Searching crystals of space group P-4m2 for a target elastic constant C33

We seek, among 9 crystals of space group P-4m2, a crystal whose elastic constant C33 equals 62 GPa to within 1 GPa. Each candidate is computed in turn with CHGNet 0.3.0 in the chgnet package.

The table below lists the mean nearest-neighbour distance of each candidate, known from earlier calculations.

```
candidate	mean nearest-neighbour distance (Å)
Zn2SeS	2.40
GaAlP2	2.38
Mg2SeS	2.51
Hg2SeS	2.63
GaAlSb2	2.68
MgHgSe2	2.64
HgCdSe2	2.69
Cd2SeS	2.60
GaAlAs2	2.48
```

For crystals of space group P-4m2, earlier results show that a larger mean nearest-neighbour distance mostly goes with a lower elastic constant C33. This trend guides the choice of the next candidate.

Starting with Hg2SeS yields 49 GPa. Next is Mg2SeS, whose mean nearest-neighbour distance of 2.51 Å is smaller. Its result is 55 GPa. A smaller mean nearest-neighbour distance is needed, and GaAlAs2 (2.48 Å) is calculated next, returning 59 GPa. Since the value is too low, Zn2SeS is tried next, having a smaller mean nearest-neighbour distance of 2.40 Å. It yields 62 GPa. With this, the crystal sought is found after four runs.